The aim is to find the strain along [001] under uniaxial stress that brings the volume per atom of Hf4Ni7Ge6 (Im-3m) to 14.600 Å³, within 0.010 Å³. We answer this with MACE-MPA-0 in MACE. The available settings are limited to -0.8, 0, +0.8 and +1.6 %.

A first run at +1.6 % gives a value of 14.623 Å³. So far the result is too high. From physics, stretching a crystal usually gives it more volume. This points to +0.8 %, and the run gives 14.568 Å³. None of the available settings gives a result within the tolerance. The results for the neighbours +0.8 % and +1.6 % enclose the target of 14.600 Å³, and +1.6 % lies nearest with 14.623 Å³. Interpolating linearly between them gives roughly +1.27 % for the target.